Finding the pressure that gives LuH2 (fluorite) a wanted volume per atom

The task: find the pressure at which LuH2 (fluorite) has a volume per atom of 10.27 Å³, to within 0.04 Å³. Each run is a PBE calculation in CP2K 2026.2. The choice is limited to 0, 2, 4 and 8 GPa, the only settings at which runs can be made.

The first run, at 0 GPa, gives 10.50 Å³.

The value is too high. Since pressure lowers the volume per atom, the next setting to try is 4 GPa, which gives 10.09 Å³.

Draw a straight line through the last two results: it hits the target near 2.2 GPa. The nearest setting we can use is 2 GPa, and it gives 10.28 Å³.

That meets the target: 2 GPa gives 10.28 Å³, after three runs.